## Searching crystals of space group P3m1 for a given elastic constant C13

The question is which of 11 crystals of space group P3m1 has an elastic constant C13 of 125.30 GPa, within 4.00 GPa. The elastic constant C13 is calculated with MACE-MPA-0 in MACE 0.3.16, for one candidate at a time.

Below, the volume per atom of each candidate is given. All values stem from earlier calculations.

<table>
<tr><th>candidate</th><th>volume per atom (Å³)</th></tr>
<tr><td>AlSbAsN</td><td>20.4</td></tr>
<tr><td>Ga3SbP2</td><td>23.6</td></tr>
<tr><td>CoNiPt</td><td>13.0</td></tr>
<tr><td>MgHg3S2O2</td><td>20.8</td></tr>
<tr><td>AlRhIr</td><td>14.1</td></tr>
<tr><td>TaCrMo2N4</td><td>10.0</td></tr>
<tr><td>MgCd3Se4</td><td>29.5</td></tr>
<tr><td>Pd5Pt3Si4</td><td>15.4</td></tr>
<tr><td>Si3Ge</td><td>21.2</td></tr>
<tr><td>Si2GeSnC2</td><td>15.8</td></tr>
<tr><td>Al2CuRh2</td><td>15.3</td></tr>
</table>

The choice is guided by earlier results. For crystals of space group P3m1, those with a larger volume per atom mostly show a lower elastic constant C13. The search begins with Al2CuRh2, which gives 91.67 GPa. This lies below the target. A crystal with a smaller volume per atom is tried next: CoNiPt, at 13.0 Å³. The result is 127.08 GPa. So this crystal meets the target of 125.30 GPa. The search stops.